We want to know at what number of layers the band gap of GaSe (P-6m2) comes to 1.939 eV, give or take 0.050 eV. To find out, we run HSE06@PBE in GPAW. Before running these calculations, we relaxed all structures with PBE+D3(BJ). Calculations are limited to this set: 1, 2, 3 and 4 layers.

Starting at 2 layers, we obtain 2.227 eV. Too high so far. To see which way the value moves, we try 1 layer and get 2.854 eV.

Wrong direction. The next setting, 3 layers, lies on the other side and gives 1.951 eV. This value is close enough to the target, and we stop after three runs.